# Picking a crystal with a given ionisation energy from films with (100) faces

This search goes through 14 films with (100) faces to find one with an ionisation energy of 5.814 eV, within 0.090 eV. The ionisation energy is calculated for one candidate at a time, using LDA in VASP. All geometries were relaxed with HSE06 beforehand. The table below lists the band gap for each candidate, as found in earlier calculations.

| candidate | crystal structure | film | band gap (eV) |
|---|---|---|---|
| Al2AsP(100) | Pmn2_1 | 5.9 Å | 1.14 |
| SrAlGaSe4(100) | P4/nbm | 11.5 Å | 1.98 |
| ZnGeO3(100) | Pnma | 10.1 Å | 1.65 |
| Ag2SnSeS2(100) | Cmc2_1 | 18.3 Å | 0.53 |
| Zn4BeTe2Se3(100) | Imm2 | 4.0 Å | 1.94 |
| TeO2(100) | P4_12_12 | 9.7 Å | 2.88 |
| Ag2SiSe3(100) | Cmc2_1 | 12.0 Å | 1.06 |
| AlCu2BS4(100) | I-4 | 10.1 Å | 0.89 |
| SrS3(100) | Aea2 | 16.9 Å | 0.99 |
| Ag3AsS4(100) | Pmn2_1 | 11.6 Å | 1.07 |
| HfO2(100) | P2_1/c | 15.1 Å | 3.62 |
| Mg2AlAgS4(100) | I-42m | 14.2 Å | 1.34 |
| Mg2ZnSe2S(100) | Cmc2_1 | 18.5 Å | 2.34 |
| LaZnPO(100) | P4/nmm | 12.0 Å | 1.03 |

In earlier results for films with (100) faces, the crystals with a higher ionisation energy were mostly the ones with a larger band gap, so we use the band gap to guide the search. The first candidate, Ag2SiSe3(100), gives 5.615 eV. That is too low. The next candidate, Al2AsP(100), has a larger band gap (1.14 eV) and gives 5.809 eV. The result falls inside the tolerance, so this crystal is the one we were after.